This entry records the search for the strain along [001] under uniaxial stress at which the volume per atom of ZrGeTe (P4/nmm) reaches 21.301 Å³, within 0.020 Å³. Each run is a PET-OMat-S+D3(BJ) calculation performed in UPET. Calculations are available only at the following settings: -2.4, -1.2, 0, +1.2 and +2.4 %.

The first run, at -1.2 %, gives 20.911 Å³.

So far the result is too low. It is known that stretching a crystal usually gives it more volume. The search therefore moves to 0 %, which yields 21.042 Å³.

A straight line through the last two runs reaches the target at about +2.4 %. The nearest available setting is +2.4 %, which gives 21.288 Å³.

This is close enough to the target of 21.301 Å³ to satisfy the tolerance. The search therefore ends, having required three runs.